Which of the crystals of space group Pm that contain nitrogen has the target transverse speed of sound?

Using PET-MAD-S 1.6 in UPET, we go through 12 crystals of space group Pm that contain nitrogen one by one, looking for a transverse speed of sound of 2.10 km/s within 0.10 km/s.

We already have the mean atomic mass for all candidates, as listed below.

| candidate | mean atomic mass (u) |
|---|---|
| Si3Ge2SnN8 | 33 |
| Ga3BiN4 | 59 |
| Hf3Si3N8 | 52 |
| AlGaIn2N4 | 48 |
| Zr5HfN4 | 69 |
| Sc6AlIn3N10 | 39 |
| Al6In2As5N3 | 51 |
| Sc6Al3InN10 | 30 |
| Al3InAs2N2 | 47 |
| Ga2In2SbN3 | 67 |
| SiC3N4 | 15 |
| Ge5SnN8 | 42 |

For crystals of space group Pm that contain nitrogen, earlier calculations suggest that the mean atomic mass and the transverse speed of sound tend to move in opposite directions: a higher mean atomic mass mostly means a lower transverse speed of sound. That guides which candidate to try.

To start, we calculate Al3InAs2N2 and get 3.29 km/s. The value lies above the target, and Ga3BiN4, whose mean atomic mass of 59 u is higher, is tried next. The result is 2.08 km/s. This is the crystal we were looking for, so the search stops here.